The task is to find the strain along [11-20] under uniaxial stress at which Mo2TeS3 (P3m1) has a band gap of 0.194 eV, within 0.009 eV. The runs use GLLB-SC in GPAW 26.7.0. All structures come from an earlier relaxation with rVV10, a different method. Results can be obtained for -1, -0.5, 0, +0.5 and +1 %, and for no other settings.

To begin, 0 % is tried, giving 0.277 eV.

The result lies above the target. To find the direction, a second run is made at +1 %: 0.189 eV. Since this lies within the tolerance of the target value, no further runs are needed.